At which biaxial strain in the (110) plane does the density of Si3N4 (I-43d) reach 3.44 g/cm³, within 0.01 g/cm³? We answer this with PBEsol calculations in SIESTA 5.4.2. Our choice is restricted to -4.5, -3, -1.5 and 0 %, because these are the only settings at which a run can be done.

The first run, at -3 %, gives 3.59 g/cm³. At this point the value is too high. Recall that stretching a crystal usually lowers its density. Following this, we move to -1.5 %, which gives 3.51 g/cm³. The linear estimate from the two latest results is about -0.2 %. The closest setting to that is 0 %, which gives 3.44 g/cm³. Since this lies within the tolerance, we stop here.